# A target c-axis lattice thermal conductivity at 300 K among crystals of space group P-4m2

Among 13 crystals of space group P-4m2, one with a c-axis lattice thermal conductivity at 300 K of 12 W/(m K) is sought, within 1 W/(m K). The c-axis lattice thermal conductivity at 300 K comes from PBEsol runs in VASP, one candidate after the other. Known values of the Debye temperature, from earlier calculations:

| candidate | elastic Debye temperature (K) |
|---|---|
| YInN2 | 316.1 |
| AlGa2InAs4 | 311.4 |
| Al3InSb2As2 | 286.6 |
| ZnHgS2 | 230.6 |
| MgZnS2 | 340.9 |
| In2SbP | 227.8 |
| CdHgS2 | 187.2 |
| ZnSnAs2 | 270.0 |
| In4AsP3 | 278.8 |
| Ga3InP4 | 388.4 |
| MgZnSe2 | 249.0 |
| In2AsP | 259.0 |
| GaAlSb2 | 267.2 |

Among crystals of space group P-4m2, a higher Debye temperature has mostly gone with a higher c-axis lattice thermal conductivity at 300 K in earlier results. The choice follows this trend.

For GaAlSb2, the first candidate, the c-axis lattice thermal conductivity at 300 K comes out as 31 W/(m K).

The result exceeds the target, so a crystal with a lower Debye temperature follows. CdHgS2, with 187.2 K, gives 2 W/(m K).

A straight line through the last two results puts the target at a Debye temperature of about 214.8 K. In2SbP comes nearest among those left, at 227.8 K, and gives 10 W/(m K).

The last two results, joined by a straight line, reach the target at a Debye temperature of about 238.0 K. Of those left, ZnHgS2 (230.6 K) is closest. It gives 2 W/(m K).

ZnHgS2 goes against the rule of thumb: its result lies further from the target. The Debye temperature alone does not decide. The search goes on. Since the value is too low, In2AsP is tried next for its higher Debye temperature of 259.0 K. It gives 36 W/(m K).

Linear estimate: a Debye temperature of about 239.0 K. Nearest remaining candidate: MgZnSe2, at 249.0 K. Result: 11 W/(m K).

A match. Search finished after six runs.